### HfCo2Si2 (I4/mmm): search over pressure for a target density

Calculations with PBEsol in Quantum ESPRESSO 7.5 were used to find the pressure that brought the density of HfCo2Si2 (I4/mmm) to 9.291 g/cm³, within 0.010 g/cm³. The runs were limited to 0, 2, 4 and 6 GPa. No other settings were possible.

First run at 4 GPa: 9.214 g/cm³. Result too low. Because pressure raises the density, the search moved to 6 GPa, which returned 9.294 g/cm³.

The search ended here, since the result was inside the tolerance. Total: two runs. An interpolation between the runs put the exact value of 9.291 g/cm³ at about 5.92 GPa.